At which share of Co replaced by Ni does the density of MnAlCoSi (F-43m) reach 6.234 g/cm³? We allow a tolerance of 0.005 g/cm³ and find the answer with PET-OMat-S calculations in UPET. Only the following settings are open to us for calculations: 0, 25, 50, 75 and 100 %. Any answer must come from one of these.

The first run, at 25 %, gives 6.260 g/cm³.

We are too high so far. A single run does not show which way to go, so a second run at 50 % is needed. It gives 6.237 g/cm³. That result lies within the tolerance, and we can stop here. The search took two runs.